The question: at which biaxial strain in the (0001) plane does the band gap of KNbO3 (R3m) reach 1.99 eV, within 0.01 eV? We answer it with PBEsol calculations in VASP. The available settings are -2.25, -1.5, -0.75 and 0 %. No other values can be run.

At 0 %, the first run gives 2.13 eV. The first run used the setting at one end of the range, and its value came out too high. Only settings on one side remain, so -1.5 % is next. It gives 2.03 eV. The last two runs define a straight line. It meets the target at roughly -2.10 %. At -2.25 %, the nearest setting, we get 1.99 eV. The tolerance is met, and no further run is needed.